This search finds the biaxial strain in the (001) plane that gives Ir (fcc) a Drude plasma energy of 10.47 eV, within 0.04 eV. Each run is a PBEsol calculation in GPAW 26.7.0. Only the settings -1.5, 0, +1.5 and +3 % can be computed.

Run one, at 0 %: 10.70 eV. One run cannot show the direction for a value above the target. A run at +3 % is added and gives 10.36 eV. By a linear estimate the target lies at about +2.0 %. The run at +1.5 %, the nearest setting, gives 10.57 eV. The search ends without a match. The neighbouring settings +1.5 % and +3 % give results on either side of 10.47 eV, both outside the tolerance. +1.5 % comes closest, with 10.57 eV. Linear interpolation puts the target at about +2.2 %.